### Selecting from crystals of space group Pm that contain arsenic by shear modulus

There are 10 candidates, all of them crystals of space group Pm that contain arsenic. We want one with a shear modulus of 36.49 GPa, accurate to 0.90 GPa. The calculations use MACE-MPA-0, run in MACE 0.3.16. The table lists the mean nearest-neighbour distance of each candidate. These values come from earlier calculations.

| candidate | mean nearest-neighbour distance (Å) |
|---|---|
| GaB2AsN4 | 1.68 |
| Fe6Ni2As3P | 2.30 |
| BaSrIn2As2 | 2.95 |
| In3AsPN | 2.38 |
| YAlGa2As4 | 2.50 |
| Al6As4PN | 2.28 |
| Al7BSb4As4 | 2.47 |
| Mg4ZnCdAs4 | 2.65 |
| AlB3Sb2As2 | 2.22 |
| Ga7InAs8 | 2.50 |

Among crystals of space group Pm that contain arsenic, a larger mean nearest-neighbour distance mostly goes with a lower shear modulus. This is known from earlier results. It helps us choose the next candidate.

1. First we take YAlGa2As4. Its shear modulus is 8.13 GPa.
2. This is too low. So we choose a crystal with a smaller mean nearest-neighbour distance: GaB2AsN4, with 1.68 Å. It gives 70.84 GPa.
3. A linear estimate from the last two results suggests a mean nearest-neighbour distance of about 2.13 Å. Among those left, AlB3Sb2As2 is nearest, at 2.22 Å. Its result is 36.18 GPa.

That is close enough to 36.49 GPa. This crystal is our answer.